## Finding the strain along [11-20] under uniaxial stress that gives ZnCd2HgS4 (P3m1) a chosen band gap

The question is at which strain along [11-20] under uniaxial stress the band gap of ZnCd2HgS4 (P3m1) reaches 0.518 eV. A tolerance of 0.005 eV is allowed. Calculations with PBEsol in VASP answer it. Only the following settings can be computed: -3, -2, -1 and 0 %.

At -3 %, the first run yields 0.479 eV. An extreme setting was tried first. The value there is too low. Only one direction is left open. Setting -1 % is run next. It yields 0.548 eV. The linear estimate from the last two runs is about -1.9 %. We run the nearest setting, -2 %. The result is 0.515 eV. This is within the tolerance. The search ends.

Below is the complete list of runs, in the order in which they were done.

| strain (%) | band gap (eV) |
|---|---|
| -3 | 0.479 |
| -1 | 0.548 |
| -2 | 0.515 |